The biaxial strain in the (100) plane at which InSb (Cmcm) reaches a given volume per atom

Task: find the biaxial strain in the (100) plane at which InSb (Cmcm) has a volume per atom of 28.30 Å³, within 0.07 Å³. The runs use r2SCAN in VASP 6.6.1. The available settings are -1, 0, +1 and +2 %, and no others.

Start at 0 %. The result is 28.76 Å³. The current value is too high. Physics tells us that stretching a crystal usually gives it more volume. This points to -1 %, which gives 28.31 Å³. This meets the target 28.30 Å³. No further runs are needed.